Search over the pressure for a specified volume per atom in Si7Ge3 (Imm2)

Target: a volume per atom of 20.298 Å³ for Si7Ge3 (Imm2), within 0.060 Å³. The setting varied is pressure, and each run is carried out with PBEsol in the unnamed plane-wave code. Calculations can be carried out only at 0, 2, 4 and 6 GPa, so any answer is restricted to these settings.

A first calculation at 4 GPa returns 19.913 Å³.

Because pressure lowers the volume per atom and the current value is too low, the workflow selects 2 GPa as the next setting. It returns 20.319 Å³.

This lies within the tolerance, so the search ends.

An interpolation between the runs puts the exact target of 20.298 Å³ at roughly 2.10 GPa.